### Candidates among films with (100) faces for a chosen net spin moment per atom

This entry records a search among 13 films with (100) faces for one with a net spin moment per atom of 1.41 μB, within 0.05 μB. Candidates are calculated one after another with PBE, using GPAW. Earlier calculations give the following density of states near the Fermi level for the candidates:

\begin{tabular}{lrrr}
\hline
candidate & crystal structure & film & DOS within 0.2 eV of the Fermi level (states/eV per atom) \\
\hline
Co4Ir(100) & C2/m & 10.9 Å & 1.4 \\
CaTiBePb2(100) & P4/nmm & 6.7 Å & 0.6 \\
MnCoSi(100) & Pnma & 11.4 Å & 0.6 \\
Fe4Ni(100) & C2/m & 5.8 Å & 1.2 \\
VMnP(100) & P4/nmm & 3.5 Å & 1.2 \\
VWO4(100) & Cmmm & 13.3 Å & 0.4 \\
MoO2(100) & P4\_2/mnm & 4.7 Å & 0.7 \\
MnFeGe4(100) & I422 & 5.9 Å & 0.6 \\
MnGaGe(100) & P4/nmm & 7.9 Å & 0.5 \\
AlCo(100) & Pmmn & 9.4 Å & 1.0 \\
FeNi3(100) & I4/mmm & 5.3 Å & 1.2 \\
Co3NiCu2(100) & C2/m & 8.3 Å & 1.3 \\
LiCdFe2As2(100) & – & 8 Å, Cd at the surface & 0.7 \\
\hline
\end{tabular}

Earlier results for films with (100) faces show that those with a higher density of states near the Fermi level mostly have a larger net spin moment per atom, which guides the choice of candidate.

AlCo(100) is tried first and gives 0.22 μB. The result falls short of the target, so a crystal with a higher density of states near the Fermi level is needed. Co4Ir(100), with 1.4 states/eV per atom, gives 1.43 μB. With this result the crystal sought has been found, and the search ends.